To find a crystal with a minimum direct gap of 0.374 eV, within 0.090 eV, among 16 crystals of space group P-3m1, the candidates are calculated successively with rev-vdW-DF2 in CP2K 2026.2. For each candidate, the mean atomic mass is already available and is listed below.

```
candidate  mean atomic mass (u)
Ca2Bi2Se5                    99
Cs2PtF6                      64
Rb2PtF6                      53
Cd2Bi2Se5                   115
K2PtF6                       43
BaMg2Bi2                    121
Na2PtF6                      39
CaMg2Sb2                     66
KNaCl2                       33
YAl5N6                       26
WMoTe4                      132
Pt2SnS6                      78
Sc2Ge2Se5                    70
CdPb2SeS2                   112
ZrSn3Se8                     90
ScAgSe2                      78
```

The choice is guided by a trend in earlier results for crystals of space group P-3m1: those with a higher mean atomic mass mostly show a smaller minimum direct gap. The first candidate is Na2PtF6, for which the minimum direct gap comes out as 2.361 eV. The result lies above the target. A candidate with a higher mean atomic mass is therefore selected, namely ZrSn3Se8, at 90 u, and its calculation yields 0.777 eV. A straight line through the preceding two results meets the target at a mean atomic mass of approximately 103 u. The candidate closest to this is Ca2Bi2Se5, with 99 u, and it yields 0.750 eV. Since the value exceeds the target, the next candidate should have a higher mean atomic mass. The choice falls on CdPb2SeS2 (112 u), which gives 0.705 eV. To lower the result, the search moves to a higher mean atomic mass, selecting BaMg2Bi2 (121 u). The value obtained is 0.345 eV. Accordingly, this is the crystal that was looked for, and no further candidates need be examined.